At which biaxial strain in the (10-10) plane does the band gap of AlBAsN (R3m) reach 0.48 eV, within 0.01 eV? r2SCAN calculations in VASP are used to find out. The calculations start from structures that had already been relaxed with PBEsol. The accessible settings are limited to -2.25, -1.5, -0.75 and 0 %.

We start at −2.25 % and obtain 0.33 eV.

At the end of the range, the first run fell short of the target. That leaves the settings on one side only. With −0.75 %, the result is 0.48 eV.

This meets the target within the tolerance, which ends the search.